At which biaxial strain in the (0001) plane does the mean nearest-neighbour distance of Lu3Mn3Ga2Si (P-6) reach 2.6414 Å, within 0.0007 Å? Calculations with PBEsol in VASP answer this. Calculations can be done for -3, -2, -1 and 0 % and for no other setting.

The first run, at 0 %, gives 2.6472 Å. The value so far is too high. We know that stretching a crystal usually moves its atoms apart. This points to −2 % as the next setting. It gives 2.6413 Å. This is close enough to the target of 2.6414 Å. The search is complete.